Among 10 crystals of the NiAs type, we look for a Fermi velocity of 3.40 ×10⁵ m/s. A deviation of up to 0.20 ×10⁵ m/s is accepted. Candidates are calculated one by one with PBE, using GPAW 26.7.0.

Each candidate's volume per atom has been calculated before. The values are listed below.

```
candidate  volume per atom (Å³)
SnPb                       32.9
InSb                       29.1
PtSn                       20.8
MnAs                       16.1
CrSb                       20.4
InAs                       24.0
PdSb                       21.1
MnBi                       23.0
NbAs                       17.6
InBi                       31.6
```

For crystals of the NiAs type, a larger volume per atom mostly means a higher Fermi velocity. We use this to choose the next candidate.

We calculate PtSn first. It gives 9.45 ×10⁵ m/s.

Above the target. Next candidate: MnAs, with a smaller volume per atom of 16.1 Å³. Result: 3.41 ×10⁵ m/s.

This crystal meets the target of 3.40 ×10⁵ m/s. The search ends after two runs.